**Finding the biaxial strain in the (110) plane that gives Ba2TiSnO6 (P4/mmm) a target strain normal to the plane**

For Ba2TiSnO6 (P4/mmm), we look for the biaxial strain in the (110) plane at which the strain normal to the plane comes to 0.969 % within 0.200 %. All runs use PBEsol and are done in VASP. Runs can be done at -3, -1.5, +1.5 and +3 %, but not at any setting in between or beyond.

Our starting point is +1.5 %, which gives -0.958 %. Physics helps here: a crystal that is stretched in a plane usually gets thinner across it. As the current value is too low, we move to -3 %. The result is 2.208 %. From a straight line through the two latest results, the target should be reached at about -1.2 %. Running at -1.5 %, the nearest option, gives 1.055 %. That meets the target of 0.969 %. The search is complete after three runs.